### The volume per atom of InCuAgSn (Pm) as a function of pressure

At what pressure is the volume per atom of InCuAgSn (Pm) equal to 20.700 Å³, within 0.040 Å³? We settle this with PET-OMat-S calculations in UPET. Only the settings 0, 0.5, 1 and 2 GPa can actually be computed here.

At 2 GPa, the first result is 20.347 Å³. So far the result is too low. We know that pressure lowers the volume per atom. That points us to 1 GPa, and this run gives 20.683 Å³. This lands close enough to 20.700 Å³, and we stop.